Which pressure gives the minimum direct gap we want for Ca2ScNbO6 (P4/mmm)

Goal: find the pressure that brings the minimum direct gap of Ca2ScNbO6 (P4/mmm) to 1.29 eV, give or take 0.01 eV. Method: PBEsol, code: GPAW 26.7.0. Only 0, 1.5, 3 and 4.5 GPa are available as settings for a run.

We start at 0 GPa and get 1.37 eV. Because the first run already used an extreme setting and its value was too high, the search can only move in one direction. We tried 1.5 GPa next, which gives 1.34 eV. Fitting a straight line to the last two runs gives an estimate of about 4.0 GPa. We take 4.5 GPa, as close as we can get, and obtain 1.29 eV. That meets the target of 1.29 eV within the tolerance, so no further runs are needed.